## Finding the pressure that gives WPb3O6 (Fm-3m) the wanted volume per atom

We look for the pressure that gives WPb3O6 (Fm-3m) a volume per atom of 15.30 Å³, within 0.04 Å³, using PBEsol calculations in GPAW 26.7.0. For this exercise, the available settings are limited to 0, 1.5, 3 and 6 GPa.

At 0 GPa, the first run gives 15.66 Å³. So far the result is too high, and it is known that pressure lowers the volume per atom. The search therefore continues with 1.5 GPa and obtains 15.47 Å³.

Taking a straight line through the last two points, the target falls at about 2.8 GPa. Running at the nearest setting, 3 GPa, gives 15.29 Å³. Since this is within the tolerance, no further runs are needed. In total the search took three runs.

For reference, here are the runs just described, listed in the order in which they were done.

```
pressure (GPa)  volume per atom (Å³)
0                              15.66
1.5                            15.47
3                              15.29
```